**Finding the biaxial strain in the (001) plane at which NbWO4 (Cmmm) reaches a set volume per atom**

Sought is the biaxial strain in the (001) plane that brings the volume per atom of NbWO4 (Cmmm) to 12.006 Å³, to within 0.030 Å³, as calculated with PBE in VASP. Runs can be done only at -2.4, -1.2, 0, +1.2 and +2.4 %.

Starting at 0 %, the result is 11.651 Å³. Known from physics: stretching a crystal usually gives it more volume. With the current value too low, the search moves to +1.2 % and obtains 11.829 Å³.

By a linear estimate from the last two runs, the target lies near +2.4 %. The closest setting available, +2.4 %, gives 12.024 Å³. The search therefore ends here, after three runs, with a result close enough to 12.006 Å³.